# Search over biaxial strain in the (0001) plane for a chosen band gap of NaRhO2 (R-3m)

The band gap of NaRhO2 (R-3m) depends on the biaxial strain in the (0001) plane, and PBE runs in FLEUR MaX-R8.1 are used to find where it reaches 1.313 eV, within 0.008 eV. A prior relaxation with PBEsol provided the crystal structures for these calculations. The set of permitted settings is limited to -0.75, 0, +0.75 and +1.5 %.

At 0 %, the first run yields 1.286 eV. The value is below the target, and the direction is not yet known. A second run is made at -0.75 %, giving 1.317 eV.

With this result inside the tolerance, the workflow finishes after two runs. Exactly 1.313 eV would follow at about -0.653 %, by interpolation between the runs.